For HfTa3 (Cmmm), which strain along [001] under uniaxial stress gives a volume per atom of 18.578 Å³, to within 0.020 Å³? Calculations with PBEsol, run in GPAW, will tell us. The set of available settings is limited to -3, -1.5, 0, +1.5 and +3 %.

The first calculation is made at 0 % and gives 18.529 Å³.

Our value is too low. It is known that stretching a crystal usually gives it more volume, so the search continues with +1.5 %. This gives 18.623 Å³. The target of 18.578 Å³ lies between the results for 0 % and +1.5 %, which are neighbouring settings, but neither result falls within the tolerance. The closer of the two is +1.5 %, with 18.623 Å³. A straight line between the two results would reach the target at about +0.8 %.